Which of these 10 crystals that contain scandium has an effective electron mass of 0.32 mₑ, within 0.02 mₑ? I calculate the effective electron mass one candidate at a time, with r2SCAN in VASP.

Each candidate's band gap, taken from earlier calculations, is shown below.

\begin{tabular}{lrr}
\hline
candidate & structure & band gap (eV) \\
\hline
YSc2InN4 & P4mm & 0.804 \\
YScInN3 & I4mm & 1.071 \\
ScGa2BN4 & P3m1 & 2.473 \\
LaScAl2O6 & Fm-3m & 2.138 \\
YSc2AlN4 & R3m & 0.595 \\
MgSc2HfO6 & P-3m1 & 3.517 \\
ScAl4Ga2InP8 & Pm & 1.391 \\
Sc3AlIn2N6 & C2/m & 1.731 \\
ScAg3Bi2Se6 & P-3m1 & 0.878 \\
Sc2AlInN4 & P3m1 & 2.111 \\
\hline
\end{tabular}

I rely on a trend seen in earlier results for crystals that contain scandium: a larger band gap usually means a larger effective electron mass. ScGa2BN4 comes first. It gives 0.77 mₑ. That is above the target. Next is ScAg3Bi2Se6, with a smaller band gap of 0.878 eV. Result: 0.16 mₑ. The last two results, joined by a straight line, point to a band gap of about 1.296 eV. I pick ScAl4Ga2InP8, at 1.391 eV, and get 0.64 mₑ. Linear estimate: the target lies near a band gap of 1.049 eV. The closest remaining candidate is YScInN3 (1.071 eV), which gives 0.34 mₑ. So this is the one, and I stop here.